## Target strain normal to the plane of Si2Ge3Sn (Imm2): scan in biaxial strain in the (001) plane

At which biaxial strain in the (001) plane does Si2Ge3Sn (Imm2) reach a strain normal to the plane of -1.8 %, within 0.3 %? This is determined by calculations with GFN1-xTB in tblite. Runs exist for -2.4, -1.2, +1.2 and +2.4 % only. Other settings are not covered.

A first calculation at -2.4 % gives 2.6 %. Value so far: too high. Physically, a crystal that is stretched in a plane usually gets thinner across it. The search therefore moves to -1.2 %, with the result 1.3 %. A linear estimate based on the last two runs gives +1.7 %. The closest available setting is +1.2 %. It yields -1.3 %. Right direction, insufficient step. Next run at +2.4 %: -2.7 %. The target -1.8 % is bracketed but not met. The results for +1.2 % and +2.4 %, two neighbouring settings, both miss the tolerance. +1.2 % is the closer of the two, with -1.3 %. A linear fit through both results meets -1.8 % at about +1.6 %.

The following table lists every run described above, in order of execution.

| strain (%) | normal strain (%) |
|---|---|
| -2.4 | 2.6 |
| -1.2 | 1.3 |
| 1.2 | -1.3 |
| 2.4 | -2.7 |